**Searching among crystals of space group Cm for a chosen formation energy**

Suppose we need a crystal with a formation energy of -2.05 eV/atom, within 0.06 eV/atom, from a set of 11 crystals of space group Cm. Calculations with MACE-MPA-0 in MACE are done for one candidate after another. Earlier calculations provide the mean nearest-neighbour distance of each candidate, and we list these values here.

```
candidate      mean nearest-neighbour distance (Å)
HfTiN2O                                      2.041
AlGaPN                                       2.071
Ga3BAs3N                                     2.074
AlGa2In2SbAs4                                2.539
Zr3Ti3CrN7                                   2.126
Al5Cu3Rh2                                    2.486
Ta5WN3                                       2.142
BeCd3O4                                      1.930
NiPd2RuSi8                                   2.400
Al2BSb2As                                    2.305
Hf2Ta3CrC6                                   2.187
```

The choice is guided by a trend seen in earlier results for crystals of space group Cm: a larger mean nearest-neighbour distance mostly comes with a higher formation energy.

A first calculation for Ga3BAs3N yields a formation energy of -0.06 eV/atom.

Being above the target, this points to a smaller mean nearest-neighbour distance, so we try HfTiN2O at 2.041 Å. It yields -2.06 eV/atom.

This is the crystal that was sought, so the search ends here.